Aim: the biaxial strain in the (0001) plane that brings the volume per atom of Ta3Nb5N8 (P3m1) to 10.29 Å³, within 0.03 Å³. Method: PBEsol in VASP. I can run the calculations only at the following settings: -2.4, -1.6, -0.8 and 0 %.

The first run, at -1.6 %, gives 10.37 Å³. So far the value is too high. It is known that stretching a crystal usually gives it more volume. I therefore choose -2.4 % as the next setting and obtain 10.24 Å³. No available setting meets the tolerance. The target of 10.29 Å³ lies between the results for -2.4 % and -1.6 %, which are neighbouring settings, but neither result is close enough. The closer of the two is -2.4 %, at 10.24 Å³. A straight line between the two results reaches 10.29 Å³ at about -2.09 %.